Adjustment of strain along [001] under uniaxial stress to reach a set volume per atom for NiPdGe2 (P2_1/m)

The aim was to find the strain along [001] under uniaxial stress at which the volume per atom of NiPdGe2 (P2_1/m) reached 14.451 Å³, within 0.007 Å³. This was determined by calculations with PBEsol in the unnamed code. At no setting other than -3.6, -2.4, -1.2 and 0 % was a run possible.

Starting at 0 %, the calculation returned 14.499 Å³. The value so far was too high. Since stretching a crystal usually gives it more volume, the next run used −2.4 %, which gave 14.402 Å³. A linear estimate from the last two runs gave about −1.2 %, and the calculation was therefore made at −1.2 %, the nearest setting, yielding 14.448 Å³. With this value inside the tolerance, the search was complete after three runs.